## Mean nearest-neighbour distance of Ba (bcc) and the pressure required for a given value

At what pressure does the mean nearest-neighbour distance of Ba (bcc) reach 3.816 Å, within 0.030 Å? Calculations with revTPSS in VASP 6.6.1 are used to answer this. Runs can be performed only at 0, 1.5, 3, 4.5 and 6 GPa.

The first calculation, at 0 GPa, yields 4.307 Å. Given that pressure usually brings the atoms closer together, a value that is too high points towards 1.5 GPa. The run at that setting gives 4.112 Å. Further along in the same direction, at 3 GPa, the result is 3.970 Å. A linear estimate from the last two results places the target near 4.6 GPa. The closest setting that can be used is 4.5 GPa, which yields 3.835 Å. That result lies within the tolerance, and the search is complete.

The complete sequence of runs is tabulated below.

| pressure (GPa) | mean nearest-neighbour distance (Å) |
|---|---|
| 0 | 4.307 |
| 1.5 | 4.112 |
| 3 | 3.970 |
| 4.5 | 3.835 |